Searching crystals that contain aluminium for a chosen band gap

Using VASP with optB86b-vdW, the band gap is calculated for one candidate at a time, to find which of 13 crystals that contain aluminium has a value of 1.879 eV, within 0.100 eV. For the relaxation of the crystal structures, r2SCAN was used, a different method from the one behind these values. Each candidate's mean atomic mass is known in advance and appears in the table below.

| candidate | mean atomic mass (u) |
|---|---|
| ScAlN2 (Cm) | 24.99 |
| ScAlGa2N4 (P3m1) | 33.43 |
| ZnAlGaSe4 (I-4) | 68.28 |
| AlInP2 (P-4m2) | 50.94 |
| YScAl2O6 (Imm2) | 28.38 |
| Al5GaP6 (P3m1) | 32.54 |
| Al4GaIr5 (P4/mmm) | 113.88 |
| AlInCd2O5 (P6_3/mmc) | 49.62 |
| Nb6AlGa (Pm-3) | 81.77 |
| Zr3Al (P6_3/mmc) | 75.16 |
| Al3As2P (Cmc2_1) | 43.63 |
| Al3In2Sb2As3 (R3m) | 77.89 |
| Al3Ir5 (Cmmm) | 130.26 |

For crystals that contain aluminium, previous calculations suggest that a higher mean atomic mass usually goes together with a smaller value of the band gap. The search made use of this trend.

1. The first calculation is for Al3Ir5 and gives 0.000 eV.
2. Since the result is below the target, a crystal with a lower mean atomic mass is chosen next. This is Al3In2Sb2As3, whose mean atomic mass is 77.89 u, and it gives 0.000 eV.
3. The result lies below the target, so YScAl2O6 is tried next, as its mean atomic mass is lower (28.38 u). It gives 3.816 eV.
4. A straight line through the two latest results points to a mean atomic mass near 53.51 u. The remaining candidate closest to this is AlInP2 (50.94 u). The calculation yields 1.408 eV.
5. The last two results give a straight line. The target lies at a mean atomic mass of about 46.53 u. Of the candidates left, Al3As2P is closest (43.63 u). It gives 1.807 eV.

Since this lies within the tolerance, this crystal is the one being searched for.